### Matching a required elastic constant C11 within crystals of space group Fm-3m

Objective: identify which of 12 crystals of space group Fm-3m has an elastic constant C11 of 64 GPa, within 10 GPa. The elastic constant C11 is calculated with PBEsol in GPAW, one candidate at a time.

For each candidate, mean nearest-neighbour distance is already available from earlier calculations:

| candidate | mean nearest-neighbour distance (Å) |
|---|---|
| Li3Hg | 2.810 |
| Rb3Bi | 3.857 |
| Hg3Bi | 3.194 |
| LaMg3 | 3.214 |
| Li3Cd | 2.851 |
| Cs2NaScCl6 | 2.739 |
| NbAlPb2O6 | 2.101 |
| BaSrTi2O6 | 2.135 |
| Li3Zn | 2.755 |
| Li3As | 2.648 |
| Cs2ReCl6 | 2.632 |
| BaSrHf2O6 | 2.243 |

Among crystals of space group Fm-3m, mean nearest-neighbour distance and elastic constant C11 mostly move in opposite directions in earlier results: a larger mean nearest-neighbour distance goes with a lower elastic constant C11. The search uses this.

Starting with BaSrTi2O6, the calculated elastic constant C11 is 334 GPa. The result is above the target, so the next candidate has a larger mean nearest-neighbour distance: Hg3Bi, at 3.194 Å. It gives 42 GPa. Since the value falls short of the target, Li3Hg is chosen next for its smaller mean nearest-neighbour distance of 2.810 Å. Result: 31 GPa. Against the rule of thumb, Li3Hg moved the result away from the target. The mean nearest-neighbour distance does not determine the outcome alone. The search goes on. To raise the value, a crystal with a smaller mean nearest-neighbour distance is taken: Li3As, at 2.648 Å. Its result is 60 GPa. This crystal is the one sought. The search is complete.